The question was which of 12 crystals that contain tellurium had an effective hole mass of 0.19 mₑ, within 0.02 mₑ. The effective hole mass was calculated for one candidate at a time with LDA in CP2K.

For each candidate, the minimum direct gap from earlier calculations is collected in the table below.

| candidate | structure | minimum direct gap (eV) |
|---|---|---|
| MgCdTe2 | R3m | 1.258 |
| Zn5Te4S | R3m | 0.446 |
| Zn5TeS4 | I-4m2 | 1.161 |
| NaLaTe2 | R-3m | 1.945 |
| CsKTe | half-Heusler | 2.196 |
| Mg3Zn5Te6Se2 | R3m | 0.781 |
| Mg2ZnCd2Te5 | R3m | 1.042 |
| Sc2Ge2Te5 | P-3m1 | 0.653 |
| ScGeBiTe4 | R3m | 0.664 |
| ScSbTe3 | P3m1 | 0.862 |
| Sc2Sb2Te3S3 | Cm | 0.856 |
| ZnCd2Te3 | Imm2 | 0.828 |

For crystals that contain tellurium, a larger minimum direct gap had mostly coincided with a larger effective hole mass in earlier results, so candidates were selected with this in mind.

The first candidate was Sc2Sb2Te3S3, whose effective hole mass came out as 0.23 mₑ.

The value exceeded the target, and Mg3Zn5Te6Se2, whose minimum direct gap of 0.781 eV was smaller, was calculated next. It gave 0.29 mₑ.

With Mg3Zn5Te6Se2, the value moved further from the target, against expectation. This indicated that other factors besides the minimum direct gap played a part, and the search continued. As the result lay above the target, ScGeBiTe4 was taken next for its smaller minimum direct gap of 0.664 eV, and it gave 0.18 mₑ.

The search therefore ended with this crystal, which came within the tolerance of the target.